Goal: a density of 15.110 g/cm³ for WC (WC type), within 0.040 g/cm³, by adjusting the biaxial strain in the (0001) plane. Calculations: PBE, SIESTA 5.4.2. I have 0, +1, +2 and +3 % to choose from when setting up runs, and nothing in between.

I began with 0 % and got 15.384 g/cm³.

The result so far is too high. Since stretching a crystal usually lowers its density, I moved to +1 %, which gives 15.133 g/cm³.

The target of 15.110 g/cm³ is met within the tolerance, and the search stops.